Which of the 14 crystals that contain zirconium reaches a band gap of 4.7 eV, within 0.2 eV? The candidates are calculated in turn with r2SCAN, using the unnamed code. Earlier calculations give the mean nearest-neighbour distance for each candidate, as shown below.

```
candidate    structure  mean nearest-neighbour distance (Å)
Zr3O            P6_322                                 2.27
Zr4Ti3SnO16       Pmm2                                 2.02
ZrInN2          P4/nmm                                 2.29
BaSrZr2O6          R3m                                 2.24
ZrSnPb2O6         Pmm2                                 2.11
ZrTi2O            Cmmm                                 2.15
Li2ZrF6          P-31m                                 2.01
ZrTiN2           P-6m2                                 2.19
ZrFe2PbO6          R32                                 2.03
Zr3HfIn4N8        I4mm                                 2.28
ZrHfO4           P-4m2                                 2.07
ZrHfN2           P-6m2                                 2.27
ZrO2          P4_2/nmc                                 2.07
Zr3HfO8           R-3m                                 2.20
```

Earlier results for crystals that contain zirconium show that those with a larger mean nearest-neighbour distance mostly have a smaller band gap. This guides the choice of the next candidate.

The first candidate is Zr3HfIn4N8, and its band gap comes out as 0.0 eV.

Too low. We move to a smaller mean nearest-neighbour distance and take ZrHfO4, whose mean nearest-neighbour distance is 2.07 Å. The result is 4.9 eV.

The result falls within the tolerance, and the search among the crystals stops here after two runs.